Using PBEsol in VASP, we look for the strain along [0001] under uniaxial stress that brings the density of states near the Fermi level of YSc (WC type) to 1.937 states/eV per atom, within 0.006 states/eV per atom. The set of allowed settings is limited to -0.75, 0, +0.75 and +1.5 %.

The search begins with a run at 0 %, which gives 1.902 states/eV per atom. The result lies too low. One point alone does not show the trend, so we add a run at −0.75 %, which yields 1.865 states/eV per atom. The last two runs define a straight line, which crosses the target at about +0.71 %. At +0.75 %, the nearest available setting, the result is 1.939 states/eV per atom. That is close enough to 1.937 states/eV per atom, and no further runs are needed.